One candidate at a time, PET-OMat-S runs in UPET 0.3.1 look for a crystal among 11 crystals that contain chlorine with a formation energy of −1.8116 eV/atom, within 0.0700 eV/atom.

Earlier calculations already provide the mean nearest-neighbour distances of the candidates, shown here:

```
candidate,structure,mean nearest-neighbour distance (Å)
CsRbCa2Cl6,P4/mmm,2.944
Cs2SnI3Cl3,Fmm2,2.968
MgCdPCl,Pmm2,2.498
Cs2LiLuCl6,Fm-3m,2.827
BaSrPCl,P4/mmm,3.173
Rb2CaSnBrCl5,Amm2,2.908
Cs2SnCl6,Fm-3m,2.773
Rb2WCl6,Fm-3m,2.671
Cs3KTa2Cl12,P-4m2,2.709
Cu3Ag2BrCl4,R3m,2.410
Na2H2NCl,Pm,1.789
```

For crystals that contain chlorine, earlier results suggest that the formation energy is mostly lower where the mean nearest-neighbour distance is larger, so the choice follows the mean nearest-neighbour distance.

Starting with Cs2LiLuCl6, the calculated formation energy is −2.3086 eV/atom. Since the result falls short of the target, the next candidate is chosen with a smaller mean nearest-neighbour distance. This is MgCdPCl, with a mean nearest-neighbour distance of 2.498 Å, and its calculation yields −0.7935 eV/atom. A straight line through the two latest results reaches the target at a mean nearest-neighbour distance of about 2.719 Å. Next is Cs3KTa2Cl12, the closest left at 2.709 Å, giving −1.8451 eV/atom. This crystal fits the target, so the search stops here.